# Finding the share of In replaced by Pb at which In2AsP (P-4m2) reaches a given lattice parameter c

Consider In2AsP (P-4m2). Calculations with PBEsol in VASP are used to find the share of In replaced by Pb at which its lattice parameter c equals 5.971 Å, to within 0.005 Å. In this exercise the calculations can be carried out only at the settings 0, 6.25, 12.5 and 25 %, so the answer must be chosen from among these values.

We begin at 25 % and obtain 6.074 Å. The value from the first run, made at an extreme setting, is too high. Because no setting lies further out on that side, the search must turn toward the others, and the next run, with 12.5 %, gives 6.041 Å. The value moved the right way, though not far enough. A run further on, at 6.25 %, gives 6.016 Å. That moved towards the target without reaching it, so the next run goes on to 0 % and yields 5.973 Å. Since this is close enough to the target of 5.971 Å, no further runs are needed.

To close the exercise, the table below summarizes each run in the sequence in which it was made.

| share replaced (%) | c (Å) |
|---|---|
| 25 | 6.074 |
| 12.5 | 6.041 |
| 6.25 | 6.016 |
| 0 | 5.973 |